Selecting one of the crystals of space group I-4m2 by its band gap

The search looks among 8 crystals of space group I-4m2 for one with a band gap of 2.06 eV, within 0.08 eV. Each candidate is calculated in turn with LDA in VASP. Earlier calculations provide the mean nearest-neighbour distance of all candidates. They are collected in the table below.

```
candidate   mean nearest-neighbour distance (Å)
MgCd4SeS4                                2.4908
ScGa2N3                                  1.9663
YNbSiGeSe8                               2.3871
TaAl2Ni                                  2.6517
WMoC                                     2.0629
AlIn2Sb3                                 2.7287
HfSiGeSnO8                               1.7506
CaMoSe2Cl                                2.5228
```

The search was guided by earlier results for crystals of space group I-4m2. In these, the band gap is mostly smaller where the mean nearest-neighbour distance is larger.

The search begins with YNbSiGeSe8, which gives 0.00 eV. The result is below the target. So the next candidate has a smaller mean nearest-neighbour distance: ScGa2N3, at 1.9663 Å. It gives 2.01 eV. This crystal is the one sought. The search needed two runs in total.